Workflow record: volume per atom of Cd6Te2SeS3 (P3m1) controlled by biaxial strain in the (0001) plane

The aim was to find the biaxial strain in the (0001) plane at which the volume per atom of Cd6Te2SeS3 (P3m1) reached 29.4 Å³, within 0.1 Å³. Calculations with PET-MAD-S 1.6 in UPET 0.3.1 were used to answer this. Runs were possible only at the following settings: 0, +1.5, +3 and +4.5 %.

The search began at 0 %, which gave 29.0 Å³. At this point the result was too low. It is known that stretching a crystal usually gives it more volume. The search therefore moved to +1.5 %, which gave 29.4 Å³. This was within the tolerance of the target, and the search ended after two runs.